# PdSe2 (Pa-3): solving for the share of Se replaced by Sb at a given lattice parameter a

For PdSe2 (Pa-3), which share of Se replaced by Sb brings the lattice parameter a to 6.1620 Å, within 0.0020 Å? Each trial is a PET-OMAD-S calculation in UPET. The available settings are 0, 3.12, 6.25 and 12.5 %. There are no runs at any other setting.

The first run is at 6.25 % and gives 6.1708 Å. That is too high, and one run does not tell us which way to go. So a second run at 12.5 %: it gives 6.1909 Å.

A straight line through the last two runs reaches the target at about 3.5 %. The nearest available setting is 3.12 %, which gives 6.1607 Å. That is within the tolerance, so the search stops here.